# Selecting by minimum direct gap from a set of crystals of space group Cm

Problem: among 12 crystals of space group Cm, find one with a minimum direct gap within 0.1 eV of 1.4 eV. Method: PBE, in Quantum ESPRESSO 7.5, calculating one candidate after another.

We start from known values. The formation energy of each candidate has been calculated before, and the table shows the results.

```
candidate    formation energy (eV/atom)
La3ScO6                           -3.37
ZrSiN2O                           -1.72
LiZrTiBiO6                        -2.48
HfSi2GeO8                         -2.41
YAlGaN3                           -1.09
Sc3Al3In2N8                       -1.05
ZrSnPb2O6                         -1.89
Al4Ga3As6P                        -0.44
Cd3TeSeS                          -0.55
Y2AlInN4                          -0.93
ZrHf2SiSe8                        -0.91
Si4SnC5                           -0.01
```

Earlier calculations on crystals of space group Cm show that the minimum direct gap mostly decreases as the formation energy increases. This rule, which we apply only to crystals of space group Cm, guides the choice.

Starting with ZrSiN2O, we find a minimum direct gap of 2.8 eV. We are above the target, so we move to Al4Ga3As6P, with a higher formation energy of -0.44 eV/atom. Its result is 1.2 eV. From a straight line through the last two results we estimate a formation energy of -0.60 eV/atom. The nearest candidate left is Cd3TeSeS, with -0.55 eV/atom, giving 0.4 eV. For Cd3TeSeS the result moved the wrong way. The formation energy is a useful guide but not a complete one, so we continue. We are below the target, so we move to Sc3Al3In2N8, with a lower formation energy of -1.05 eV/atom. Its result is 1.9 eV. A straight line through the last two results puts the target at a formation energy of about -0.88 eV/atom. Of the remaining crystals, ZrHf2SiSe8 comes nearest (-0.91 eV/atom), and it gives 0.7 eV. The value falls short, which points to a crystal with a lower formation energy. For Y2AlInN4 (formation energy -0.93 eV/atom) the calculation yields 1.4 eV. That matches the target of 1.4 eV, and the search is complete.